The goal is the thickness of a film with (11-20) faces at which AgHF2 (R-3m) has a band gap of 2.001 eV, to within 0.040 eV. Runs use PBEsol in GPAW 26.7.0. Only the settings 3.7, 5.5, 7.4 and 9.2 Å are available for runs.

The search begins at 9.2 Å, with a result of 1.700 eV. 5.5 Å is tried next and gives 1.989 eV. It was the only direction left, because the first run used an extreme setting and its value was too low. This matches the target of 2.001 eV within tolerance. The search stops after two runs.